Target: a density of 5.489 g/cm³, within 0.200 g/cm³, among 12 crystals that contain zinc. Each candidate is calculated in turn with PBEsol in VASP.

Each candidate's mean atomic mass is already available, as listed below.

| candidate | mean atomic mass (u) |
|---|---|
| Li4ZnIn2Co (R3m) | 47.7 |
| Zn5Ni4Pt (C2/m) | 75.7 |
| Li2ZnSiS4 (Pmn2_1) | 29.4 |
| MgZnSn2O6 (Cm) | 42.3 |
| Zn4CdTe4Se (R-3m) | 96.3 |
| MgZn2O3 (P6_3mc) | 33.8 |
| Sc4ZnPb (P-6m2) | 75.4 |
| ScTaZnRe (F-43m) | 119.4 |
| MgZn2O3 (Cm) | 33.8 |
| MgZnSn2O6 (Pm) | 42.3 |
| ZnPb2SeS2 (P3m1) | 103.8 |
| Zn5HgTe6 (Cm) | 107.8 |

Among crystals that contain zinc, a higher mean atomic mass has mostly gone with a higher density in earlier results. The search uses this as a guide. The search begins with Li2ZnSiS4, at 2.575 g/cm³. The result is too low. Next is Sc4ZnPb, whose mean atomic mass is higher (75.4 u), giving 5.834 g/cm³. To lower the result, Li4ZnIn2Co is chosen for its lower mean atomic mass of 47.7 u. It gives 5.214 g/cm³. The search closes without a hit. Its rule and the data so far call for a mean atomic mass in the range 47.7 u to 75.4 u to reach 5.489 g/cm³. No untried candidate lies in that range. The best result, from three runs, was 5.214 g/cm³ for Li4ZnIn2Co.